# Which pressure sets the band gap of Al2AsP (R3m) to a given value

Calculations with LDA in SIESTA were used to find the pressure at which the band gap of Al2AsP (R3m) is 1.28 eV, within 0.01 eV. There are no runs outside 0, 2, 4 and 8 GPa, so intermediate settings cannot be checked.

First run, at 4 GPa: 1.18 eV.

Below the target, and one run cannot tell which way to move. At 2 GPa: 1.23 eV.

A straight line through the last two runs hits the target at about 0.0 GPa. The nearest available setting is 0 GPa, which gives 1.28 eV.

That is within the tolerance of the target, so the search stops here after three runs.

The full list of runs, in order of execution:

```
pressure (GPa)  band gap (eV)
4                        1.18
2                        1.23
0                        1.28
```